### Search among crystals of space group P31m for a target Young's modulus

Among 14 crystals of space group P31m, a Young's modulus of 236 GPa (tolerance 8 GPa) is sought. Each candidate is calculated in turn with MACE-MPA-0 using MACE 0.3.16.

Previously calculated volume per atom for each candidate:

```
candidate      volume per atom (Å³)
Al2Ga3InAs3N3                17.123
ZrAlN                        13.366
AlGa2B3P3N3                  12.069
MgZn5O6                      12.361
Al5InN6                      11.409
Zn6Te5O                      25.669
YSc3Ga3In2As9                21.366
MgZn3Cd2O6                   13.796
In6Sb5N                      31.429
Al3Ga2InN6                   11.816
HfAlN                        13.022
Cd5CuO6                      16.089
Ti5SiC6                      11.804
Al3B3SbP2N3                  12.745
```

Among crystals of space group P31m, a larger volume per atom mostly goes with a lower Young's modulus, according to earlier results. The search uses this. First calculated: Al2Ga3InAs3N3, at 93 GPa. The result falls short of the target. Next is a crystal with a smaller volume per atom, Al5InN6 (11.409 Å³), which gives 251 GPa. A straight line through the last two results puts the target at a volume per atom of about 11.951 Å³. Of the remaining candidates, AlGa2B3P3N3 comes nearest, with 12.069 Å³. It gives 162 GPa. Since the value is below the target, a candidate with a smaller volume per atom follows: Ti5SiC6, at 11.804 Å³. Result: 214 GPa. The search ended without a match. The wanted crystal should have a volume per atom between 11.409 Å³ and 11.804 Å³. None of the untried candidates lies in this interval. Closest: Al5InN6, with 251 GPa.